Question: which pressure brings the lattice parameter c of BiAsPI (P3m1) to 24.75 Å, within 0.03 Å? We use PBE+D3 calculations in CP2K 2026.2 to find out. The available settings are 0, 0.5, 1 and 2 GPa. No other values can be used.

Run 1 is at 0 GPa. We get 25.08 Å. The current value is too high. Because pressure usually shortens the lattice parameters, the next setting is 0.5 GPa. This run gives 24.91 Å. From the last two runs, a straight line points to about 0.97 GPa. We use 1 GPa, the nearest available setting. The result is 24.77 Å. This is within the tolerance, so the search ends.

The table below lists all runs in the order in which they were made.

| pressure (GPa) | c (Å) |
|---|---|
| 0 | 25.08 |
| 0.5 | 24.91 |
| 1 | 24.77 |